The task was to set the pressure so that CoPtO2 (R-3m) had a lattice parameter a of 2.802 Å, within 0.001 Å. Calculations with PET-MAD-S 1.6 in UPET answered it. The available settings were 0, 1.5, 3, 4.5 and 6 GPa. No others could be used.

A first run at 0 GPa came out at 2.816 Å. The current value was too high. The next step followed from the fact that pressure usually shortens the lattice parameters. We chose 1.5 GPa. It gave 2.809 Å. Fitting a straight line to the last two points gave about 3.0 GPa. At 3 GPa, the nearest available setting, the value was 2.802 Å. The target was 2.802 Å, and this result fell within the tolerance. The search ended.